Target: a band gap of 1.71 eV (tolerance 0.02 eV) for ZnS (P6_3mc), to be reached by adjusting the biaxial strain in the (10-10) plane. Method PBE, code unnamed. Only the settings 0, +1, +2 and +3 % are available for runs.

At 0 %, the result is 2.03 eV. Too high at the extreme setting, so the next run moves inward. At +2 % the result is 1.81 eV.

The last two results, joined by a straight line, reach the target at about +2.9 %. At +3 %, the nearest available setting, the result is 1.70 eV. This is within the tolerance, and the search ends after three runs.